This memo reports a search among 12 crystals of space group P-3m1 for one with an elastic constant C33 of 459.6 GPa, to within 20.0 GPa. Candidates are calculated one after another with PBE using GPAW 26.7.0. From earlier calculations, the volume per atom of each candidate is:

```
candidate  volume per atom (Å³)
TiTl2F6                  17.355
CaMg2Bi2                 30.676
YSc2N3                   12.497
Ta2VC3                   10.549
CdPb2S3                  24.730
Al3NiCu2                 12.878
CsInI2                   51.628
Na3ICl2                  26.687
SrMg2P2                  23.425
Mg2GeO4                  11.451
Sc2AlN3                  10.464
Ge3TeS2                  22.182
```

Among crystals of space group P-3m1, a larger volume per atom has mostly gone with a lower elastic constant C33 in earlier results, and the search uses this as a guide. First up is Mg2GeO4, at 309.4 GPa. Too low. Moving to a smaller volume per atom, the next candidate is Sc2AlN3 (10.464 Å³), which gives 467.3 GPa. The crystal meets the requirement, so no further candidates are checked. Total: two runs.